To establish the biaxial strain in the (0001) plane at which the minimum direct gap of Bi2Te3 (R-3m) equaled 0.389 eV to within 0.007 eV, a series of PBE+D3(BJ) calculations was run in VASP. Only the settings -2.25, -1.5, -0.75 and 0 % were available for the calculations.

At 0 %, the initial run resulted in 0.250 eV. With the first result too low at an end of the available range, all remaining candidates lay on a single side. -0.75 % was tried next and gave 0.293 eV.

A linear estimate from the last two runs placed the target near -2.42 %. The run at -2.25 %, the closest available setting, yielded 0.387 eV. The result was accordingly accepted as matching the target of 0.389 eV, and the search was stopped.